rSCAN calculations in Quantum ESPRESSO 7.5, done one candidate at a time, are used to find which of 10 crystals that contain silicon has a minimum direct gap within 0.2 eV of 2.3 eV. The structures were not relaxed with the method used for these calculations. They come from an earlier relaxation with r2SCAN.

For all candidates, the mean atomic mass is known in advance:

\begin{tabular}{lrr}
\hline
candidate & structure & mean atomic mass (u) \\
\hline
CrSi2 & P6\_222 & 36.1 \\
Ca2Si & antifluorite & 36.1 \\
MgZnSi2O6 & C2/c & 24.2 \\
AuSi2N3 & Cmc2\_1 & 49.2 \\
HfTi2SiO8 & Pm & 35.9 \\
SiO2 & P6\_3/mmc & 20.0 \\
ZrSiO4 & P4/nbm & 30.6 \\
SiO2 & Ama2 & 20.0 \\
Li2SiO3 & Cmc2\_1 & 15.0 \\
RuSi & P2\_13 & 64.6 \\
\hline
\end{tabular}

The choice is guided by earlier results for crystals that contain silicon, in which a higher mean atomic mass mostly goes with a smaller minimum direct gap. The first candidate is MgZnSi2O6, and its minimum direct gap comes out as 4.9 eV. This is too high, so we move to a crystal with a higher mean atomic mass: CrSi2, with 36.1 u. It gives 0.7 eV. From a straight line through the two most recent results, the target corresponds to a mean atomic mass of about 31.6 u. The closest remaining crystal is ZrSiO4 (30.6 u), with a result of 3.9 eV. A linear estimate from the last two results places the target near a mean atomic mass of 33.4 u. The nearest remaining candidate is HfTi2SiO8 (35.9 u), which yields 2.2 eV. This crystal therefore meets the target of 2.3 eV, and the search is complete.